# Selecting from crystals that contain gallium by their volumes per atom

The search concerns 16 crystals that contain gallium, and the goal is a volume per atom of 12.6 Å³, within 0.7 Å³. With PBE+D3(BJ) in VASP, the candidates are calculated one at a time. As a guide, the known mean atomic mass of each candidate is collected in the table that follows.

<table>
<tr><th>candidate</th><th>structure</th><th>mean atomic mass (u)</th></tr>
<tr><td>GaInSb2</td><td>P-4m2</td><td>107.0</td></tr>
<tr><td>GaCuO2</td><td>Cmmm</td><td>41.3</td></tr>
<tr><td>VGaSe2O2</td><td>P-6m2</td><td>51.8</td></tr>
<tr><td>KGaSeS</td><td>P3m1</td><td>55.0</td></tr>
<tr><td>Ga2In2TeS3</td><td>Cm</td><td>74.1</td></tr>
<tr><td>GaAlN2</td><td>Pmn2_1</td><td>31.2</td></tr>
<tr><td>Ga4PN3</td><td>P-43m</td><td>44.0</td></tr>
<tr><td>AlGa2InSe4</td><td>P3m1</td><td>74.6</td></tr>
<tr><td>Ga3InSe4</td><td>P1</td><td>80.0</td></tr>
<tr><td>GaAuSeS</td><td>P-3m1</td><td>94.4</td></tr>
<tr><td>GaSbTeSe2</td><td>C2/m</td><td>95.4</td></tr>
<tr><td>GaBiO3</td><td>R3c</td><td>65.3</td></tr>
<tr><td>GaInO2</td><td>P3m1</td><td>54.1</td></tr>
<tr><td>Ga3Se3N</td><td>P-62m</td><td>65.7</td></tr>
<tr><td>Ga2PBr</td><td>R3m</td><td>62.6</td></tr>
<tr><td>GaInTeSe</td><td>P-6m2</td><td>97.8</td></tr>
</table>

Previous results for crystals that contain gallium indicate that a higher mean atomic mass mostly comes with a larger volume per atom. Candidates are chosen with this in mind.

1. The search starts with GaInSb2. Its volume per atom is 31.9 Å³.
2. Since the value exceeds the target, the search moves to VGaSe2O2, whose mean atomic mass of 51.8 u is lower. Its result is 15.0 Å³.
3. Drawing a straight line through the last two points, one expects the target at a mean atomic mass of roughly 44.0 u. The nearest remaining crystal is Ga4PN3, with 44.0 u, which yields 13.5 Å³.
4. Fitting a straight line to the last two results gives about 39.3 u as the mean atomic mass for the target. With 41.3 u, GaCuO2 is the nearest candidate left, and it comes out at 12.7 Å³.

That matches the target of 12.6 Å³ within the tolerance, so this is the crystal that was looked for.